To find the strain along [010] under uniaxial stress at which MoPb2O5 (C2/m) has a volume per atom of 18.63 Å³ (within 0.02 Å³), calculations were run with PET-OMat-S using UPET 0.3.1. Calculations exist at -2, -1, 0, +1 and +2 %. Settings in between were not run.

The first run, at 0 %, gives 18.44 Å³. Because stretching a crystal usually gives it more volume, a value that is too low tells us which side to search next. The next setting is +1 %, with a result of 18.53 Å³.

Following a straight line through the two most recent runs, the target would be met at roughly +2.1 %. At +2 %, the nearest setting, the result is 18.63 Å³. That lies close enough to the target of 18.63 Å³, so no further runs are needed.